**A target product of resistivity and mean free path among crystals that contain palladium**

Among 10 crystals that contain palladium, which one reaches a product of resistivity and mean free path of 4.359 ×10⁻¹⁶ Ω m² within 0.300 ×10⁻¹⁶ Ω m²? The product of resistivity and mean free path is calculated for a single candidate at a time, using PBEsol in VASP 6.6.1. The table below gives the volume per atom for each candidate, as obtained in earlier calculations.

```
candidate   structure  volume per atom (Å³)
Ni3Pd            Cmmm                 11.57
LiPd3      Cu3Au type                 13.86
PdSe        NiAs type                 17.86
Pd2Pb3          P-3m1                 23.14
PdIr             Pmmn                 14.25
PdPtTe4         P-3m1                 24.09
Fe2PdPt        I4/mmm                 13.28
Pd3Pt          I4/mmm                 14.62
CoPd            P-3m1                 12.69
NiPd            P-3m1                 12.73
```

Previous results for crystals that contain palladium point to a simple trend, in which those with a larger volume per atom mostly also have a larger product of resistivity and mean free path. The choice of candidates follows this trend.

1. Starting with PdSe, we get 12.224 ×10⁻¹⁶ Ω m².
2. The value is too high. CoPd has a smaller volume per atom, namely 12.69 Å³, so it comes next, giving 7.444 ×10⁻¹⁶ Ω m².
3. Too high, so we move to a smaller volume per atom and try Ni3Pd (11.57 Å³). Its result is 4.486 ×10⁻¹⁶ Ω m².

The value agrees with the target within the tolerance, and the search is complete after three runs.